## A target bulk modulus among crystals of space group I-42d

The task is to find a crystal with a bulk modulus of 50 GPa, within 4 GPa, among 15 crystals of space group I-42d. Each candidate is calculated separately with SevenNet-l3i5 in SevenNet.

The mean nearest-neighbour distance of each candidate has been calculated before. The table that follows reports these results.

| candidate | mean nearest-neighbour distance (Å) |
|---|---|
| ZnBeS2 | 2.179 |
| CdSiSb2 | 2.678 |
| In2SnTe | 2.890 |
| GeSn2N4 | 1.952 |
| CuGeP2 | 2.303 |
| Ga2AsP | 2.409 |
| ZnSnAs2 | 2.541 |
| Mg2GeO4 | 1.840 |
| CdSnAs2 | 2.671 |
| CdSiAs2 | 2.465 |
| MnCdTe2 | 2.784 |
| MgSiAs2 | 2.450 |
| MgSiN2 | 1.850 |
| MgHfAs2 | 2.611 |
| MgSiP2 | 2.338 |

Among crystals of space group I-42d, a larger mean nearest-neighbour distance has in earlier results mostly gone together with a lower bulk modulus. The search draws on this tendency. We begin with Ga2AsP, which gives 67 GPa. The result exceeds the target. We therefore turn to ZnSnAs2, whose mean nearest-neighbour distance of 2.541 Å is larger. Its value is 50 GPa. This lies within the tolerance. This crystal is the one that was sought.